AlN (zinc blende): finding the share of Al replaced by Sc that gives the wanted bulk modulus

At what share of Al replaced by Sc does AlN (zinc blende) get a bulk modulus of 187 GPa, within 2 GPa? Calculations with LDA in CP2K 2026.2 answer that. As for the grid, it covers 0, 25, 50, 75 and 100 % and nothing in between, since no other settings could be run.

The first run, at 0 %, gives 203 GPa.

With the first run at the end of the range already too high, the search could only move one way. Running 25 % gave 187 GPa. That matches 187 GPa within tolerance, so the search is done.